Using TPSS in VASP, we calculate the band gap of 10 crystals that contain oxygen one after the other until one of them comes within 0.100 eV of 2.728 eV. All structures used here were first relaxed with PBEsol. The table below lists the mean atomic mass of each candidate, which is already known.

\begin{tabular}{lrr}
\hline
candidate & structure & mean atomic mass (u) \\
\hline
SnO2 & P3\_221 & 50.2 \\
Ba2SrZr3O9 & Cmmm & 52.0 \\
Bi4INO4 & C2/m & 104.1 \\
ZrTi3O8 & Cm & 30.2 \\
Lu2TaNbO8 & P2 & 62.6 \\
Ti2SnO & Cmmm & 57.6 \\
MgTiO3 & R-3 & 24.0 \\
KYCu2O4 & Amm2 & 39.9 \\
TiRuBi2O6 & C2/m & 66.3 \\
CaMgC2O6 & R-3 & 18.4 \\
\hline
\end{tabular}

In crystals that contain oxygen, as earlier results show, the band gap mostly decreases as the mean atomic mass becomes higher. This served as our guide in the search. For MgTiO3, the first candidate, the calculated band gap is 3.745 eV. Since the value is too high, the next choice is KYCu2O4, with a higher mean atomic mass of 39.9 u. Its result is 0.000 eV. A straight-line estimate through the latest two results gives a mean atomic mass of about 28.3 u. Of the candidates not yet calculated, ZrTi3O8 lies nearest, at 30.2 u, and yields 2.377 eV. It is worth recording how this search ended. The runs completed so far, read alongside the search rule, indicate that the crystal we are looking for should have a mean atomic mass between 24.0 u and 30.2 u. None of the remaining candidates lies in that window, so the search closes without a result. Of the crystals computed, ZrTi3O8 came closest, with 2.377 eV.